For H10C15O2 (P-1), the aim is a lattice parameter b of 9.22 Å, within 0.01 Å, by adjusting the pressure. Each run is calculated with PET-OMat-S+D3(BJ) in UPET. Runs could be performed at 0, 0.5, 1 and 2 GPa and at no other settings.

The first run, at 0 GPa, gives 9.28 Å.

Since pressure usually shortens the lattice parameters and the present value is too high, 0.5 GPa is the natural next setting. It yields 9.22 Å. The search thus ends after two runs, the target of 9.22 Å being met within the tolerance.